# Matching a wanted ionisation energy within films that contain zinc

The aim is to find, among 10 films that contain zinc, a crystal with an ionisation energy of 4.856 eV, accepted within 0.050 eV. Each candidate is calculated separately with PBE+D4, using CP2K 2026.2. The calculations start from structures that were relaxed earlier with PBEsol.

The following table gives the band gap of the candidates, as obtained in earlier calculations.

| candidate | crystal structure | film | band gap (eV) |
|---|---|---|---|
| CdZnS2(11-20) | P3m1 | 5.9 Å | 2.365 |
| ZnTe(10-10) | wurtzite | 14.8 Å | 1.641 |
| Zn2HgSeS2(100) | Imm2 | 7.9 Å | 1.580 |
| Zn3SeS2(100) | Imm2 | 3.9 Å | 2.768 |
| MgZn2Te2Se(100) | Imm2 | 6.4 Å | 1.727 |
| ZnCdTe2(110) | I-42d | 8.9 Å | 1.716 |
| ZnS(10-10) | P6_3mc | 4.4 Å | 0.772 |
| Zn2SeS(11-20) | P3m1 | 5.8 Å | 2.599 |
| MgZnSe2(11-20) | P3m1 | 6.1 Å | 2.515 |
| ZnO(10-10) | wurtzite | 5.6 Å | 1.368 |

For films that contain zinc, earlier results indicate that the ionisation energy is mostly higher where the band gap is larger. The search uses this to decide which candidate to try. Starting with ZnTe(10-10), the calculated ionisation energy is 5.061 eV. Since the value is too high, a candidate with a smaller band gap is chosen next. This is ZnO(10-10), whose band gap is 1.368 eV, and its result is 5.881 eV. Contrary to the rule of thumb, ZnO(10-10) lies further from the target than the previous candidate. This shows that the band gap is not the only factor, and the search goes on. To bring the value down, the next candidate should have a smaller band gap. The choice is ZnS(10-10), at 0.772 eV, which gives 4.874 eV. With this result inside the tolerance, the crystal is identified, and the workflow stops after three runs.